## Finding a target change in volume per atom among point defects in crystals that contain arsenic

Using the unnamed code with r2SCAN, candidates from 14 point defects in crystals that contain arsenic are calculated one by one until one has a change in volume per atom of 1.247 % within 0.100 %.

Listed below is the distance to the site's neighbours for each candidate, taken from earlier calculations.

| candidate | crystal structure | defect | mean distance to neighbours (Å) |
|---|---|---|---|
| AlGaBAs3 | P3m1 | Si-doped, cell of 54 atoms | 2.354 |
| Zn2GeSnAs4 | I-4 | Pb-doped, cell of 40 atoms | 2.690 |
| Th4AsP3 | Im-3m | Sn-doped, cell of 32 atoms | 3.178 |
| Rb3As5O9 | P31m | Si-doped, cell of 34 atoms | 1.641 |
| Ga4In3As2P5 | Cm | 16.7% Sn | 2.605 |
| Al5GaAs3N3 | P3m1 | Te-doped, cell of 48 atoms | 2.590 |
| Al2In2SbAs3 | Pmm2 | Te-doped, cell of 32 atoms | 2.824 |
| In7Sb3As4 | C2 | Ga-doped, cell of 28 atoms | 2.551 |
| LuAsO4 | I4_1/amd | Mo-doped, cell of 48 atoms | 1.821 |
| SrCu4As2 | R-3m | Se-doped, cell of 28 atoms | 2.508 |
| BeSnAsP | Cc | B-doped, cell of 32 atoms | 2.070 |
| Ga2In6As7P | Pm | Se-doped, cell of 32 atoms | 2.740 |
| Ta2AsP | Imm2 | 10% Hf | 2.616 |
| Al5GaAs2P4 | P3m1 | 5% Zn | 2.416 |

The choice is guided by earlier results for point defects in crystals that contain arsenic: where the distance to the site's neighbours is larger, the change in volume per atom is mostly larger too.

First up: Al5GaAs2P4 with 5% Zn, with a change in volume per atom of −0.124 %. Below target, so the search moves to a larger distance to the site's neighbours: Te-doped Al2In2SbAs3 at 2.824 Å gives 2.256 %. Drawing a straight line through the last two points suggests a distance to the site's neighbours of roughly 2.651 Å, so Ta2AsP with 10% Hf (2.616 Å) is next. It gives 1.292 %. With a result matching 1.247 %, this crystal is the one looked for. It took three runs.